### A target ionisation energy among films that contain germanium

Sought: a crystal among 12 films that contain germanium with an ionisation energy of 4.996 eV, to within 0.070 eV. Calculations use PBE in VASP, one candidate after another.

From earlier calculations, the band gap of every candidate is already known.

```
candidate        crystal structure                     film  band gap (eV)
MgGeN2(010)                 Pna2_1                   10.0 Å           2.06
Ge4Sn(100)                    C2/m         12.1 Å, H-capped           0.37
Si4GeSn(11-20)                P3m1          6.1 Å, H-capped           1.46
ZnGeN2(11-20)                 P3m1                    6.4 Å           0.41
Si2GeC(010)                     Cm                    3.4 Å           0.83
Ga2SiGeO7(010)                  Cm                    4.1 Å           0.56
Si5Ge(100)                   I-4m2          3.9 Å, H-capped           2.10
ZrGeSeO3(001)                    –  11 Å, Se at the surface           0.30
SiGeO4(010)                     Cc                    4.4 Å           4.13
SiGe3Sn2(11-20)               P3m1          8.5 Å, H-capped           0.78
HfGeN2O(010)                    Cc                    6.2 Å           1.82
Si2Ge(001)                    C2/m         22.5 Å, H-capped           0.54
```

Earlier results for films that contain germanium link band gap and ionisation energy: where the band gap is larger, the ionisation energy is mostly higher. This rule guides the search. Calculated first, Si4GeSn(11-20) gives an ionisation energy of 4.826 eV. That is too low, so a crystal with a larger band gap comes next: HfGeN2O(010), with 1.82 eV. It gives 4.976 eV. This crystal meets the target within the tolerance, which ends the search.